This memo tracks a search: for Ti2NbW3N6 (P3m1), what pressure brings the change in volume per atom to -2.36 % within 0.08 %? Each run uses MACE-MPA-0 in MACE 0.3.16. For this study, runs are limited to 2.5, 5, 7.5 and 10 GPa, with nothing in between.

We start at 7.5 GPa and get -1.78 %. Since the result is too high and a single run gives no direction, we add a run at 2.5 GPa, which gives -0.62 %.

A straight line through the last two runs reaches the target at about 10.0 GPa. The nearest available setting is 10 GPa, which gives -2.32 %. The search ends here, since this is within the tolerance. Total: three runs.

For reference, here are all the runs described above, in the order they were made:

| pressure (GPa) | change in volume (%) |
|---|---|
| 7.5 | -1.78 |
| 2.5 | -0.62 |
| 10 | -2.32 |